I search for the biaxial strain in the (0001) plane that brings the mean nearest-neighbour distance of Al2GaAs3 (P3m1) to 2.443 Å ± 0.002 Å, calculating with PBEsol in GPAW. I can run calculations only at the following settings: -2.4, -1.2, 0, +1.2 and +2.4 %.

The first run, at +1.2 %, gives 2.465 Å. Result so far: too high. It is known that stretching a crystal usually moves its atoms apart, which points to 0 %. That run gives 2.461 Å. The value moved the right way but stopped short, so I try -2.4 %, further along. It gives 2.427 Å. From a straight line through the last two points, the target lies at roughly -1.3 %. I use -1.2 % and get 2.444 Å. That is within the tolerance, so the search ends here.